## Finding the thickness of a hydrogen-capped film with (0001) faces at which Ge (P6_3/mmc) has the wanted ionisation energy

For Ge (P6_3/mmc), the task is to tune the thickness of a hydrogen-capped film with (0001) faces until the ionisation energy is 4.506 eV, within 0.020 eV. Each setting is calculated with rSCAN in GPAW. We did not relax the structures with the same method. They had been relaxed with PBE before these calculations. The setup allows runs at 6.7, 10.1, 13.4 and 16.8 Å only, and nothing in between.

At 6.7 Å, the starting point, the result is 4.766 eV. The first run already used the setting at the end of the range, and its value came out too high. Only settings on one side remain, so the next run used 13.4 Å, which gave 4.503 eV. This lies close enough to the target value of 4.506 eV, so no further runs are needed.